Finding the pressure at which Cu3SbP (P-6m2) reaches a target mean nearest-neighbour distance

To locate the pressure at which Cu3SbP (P-6m2) attains a mean nearest-neighbour distance of 2.205 Å within 0.004 Å, we performed PBEsol calculations in SIESTA at several settings. Runs are available at 0, 5, 10 and 15 GPa and at no other setting.

Starting at 0 GPa, we obtain 2.267 Å. As the current result is too high and pressure usually brings the atoms closer together, the search continues on the side this indicates, with 5 GPa. That run gives 2.234 Å.

A straight line through the last two runs reaches the target at about 9.4 GPa. The nearest available setting is 10 GPa, and there the calculation gives 2.207 Å. With this value inside the tolerance, the search is complete after three runs.

The following table gives every run of the procedure in the sequence in which it was performed.

| pressure (GPa) | mean nearest-neighbour distance (Å) |
|---|---|
| 0 | 2.267 |
| 5 | 2.234 |
| 10 | 2.207 |